For GaIn2As2P (Cm), at which biaxial strain in the (001) plane does the strain normal to the plane come to −1.638 % within 0.200 %? This is settled by LDA calculations in CP2K 2026.2. Only -2, -1, +1 and +2 % are on offer as run settings.

At −1 % the calculation returns 0.865 %. Because a crystal that is stretched in a plane usually gets thinner across it, and the current value is too high, +2 % is the setting to try next. It gives −1.679 %. Inside the tolerance, so no further runs are needed. Two runs in all.